We searched 10 crystals that contain tin for a minimum direct gap of 8.06 eV (within 0.10 eV). The minimum direct gap of each candidate was computed in turn with HSE06 in the unnamed plane-wave code. For reference, the table below lists the formation energy of each candidate, taken from earlier calculations.

```
candidate,structure,formation energy (eV/atom)
SiGe2SnO8,Immm,-1.88
HfZn2SnO6,R3,-2.11
CaSnF6,Fm-3m,-3.21
HfSnO4,I4_1md,-2.62
Ba3Ti2SnO9,P-3m1,-2.90
Ag2SnSeS2,Cmc2_1,-0.33
SiSnPb2P4,I-4,0.06
CdSnO3,R3c,-1.43
Ba2ZrSnO6,P4/mmm,-2.84
Sr2SnO4,Cmce,-2.43
```

We are guided by earlier results for crystals that contain tin, in which a higher formation energy mostly came with a smaller minimum direct gap. Calculating Sr2SnO4 first, we find a minimum direct gap of 4.81 eV. The result falls short of the target, which points to a lower formation energy. We therefore take CaSnF6 (-3.21 eV/atom) and obtain 8.10 eV. This meets the target of 8.06 eV within the tolerance, so the search ends with this crystal.